The electron affinity of InAgSe2 (I-42d) as a function of thickness of a film with (110) faces

Calculations with r2SCAN, done in VASP 6.6.1, are used to find the thickness of a film with (110) faces at which the electron affinity of InAgSe2 (I-42d) comes to 3.88 eV, within a tolerance of 0.03 eV. For reference, the available settings are 4.3, 6.4, 8.6 and 10.7 Å, and no others.

A first run is made at 6.4 Å. The result is 4.16 eV. This is too high. One run does not show which way to go, so a second run is made at 8.6 Å. It gives 4.46 eV. That step led in the wrong direction. At 4.3 Å, on the opposite side, the result is 3.89 eV. That is close enough to the target of 3.88 eV, and the search stops here.